The question here is the pressure at which AlGaIn2S6 (P-6m2) attains a lattice parameter c of 15.3228 Å, within 0.0100 Å, and it is answered by calculations with PBEsol in SIESTA. Runs could be performed at 0, 1, 2 and 4 GPa and at no other settings.

At 1 GPa, the first run yields 15.2698 Å. The value so far was too low. Since pressure usually shortens the lattice parameters, the next run moved to 0 GPa, which gave 15.3293 Å. That result is within the tolerance, and no further runs were needed. For exactly 15.3228 Å, interpolation between the runs suggests about 0.11 GPa.